Looking through crystals that contain lanthanum for the right band gap

Which of 8 crystals that contain lanthanum has a band gap of 2.7 eV, to within 0.1 eV? We calculate the band gap for one candidate at a time, using PBE+D3 in SIESTA 5.4.2. Earlier calculations provide the following values of the formation energy for the candidates.

```
candidate	structure	formation energy (eV/atom)
La2O3	P-3m1	-3.50
La2Be3P4	P-6m2	-0.59
LaSbO4	Pbcn	-2.30
LaGaO3	R-3c	-2.78
LaClO	P4/nmm	-3.31
LaIO	P4/nmm	-2.99
La2AlGaO6	C2/m	-3.11
LaGaO3	Imma	-2.78
```

Earlier results for crystals that contain lanthanum show that those with a higher formation energy mostly have a smaller band gap. We use this to guide our choice.

1. We start with LaGaO3 (R-3c), whose band gap comes out as 3.3 eV.
2. We are above the target, so we go to LaSbO4, whose formation energy is higher at -2.30 eV/atom. This gives 2.7 eV.

That is close enough to the target of 2.7 eV, so the search ends with this crystal.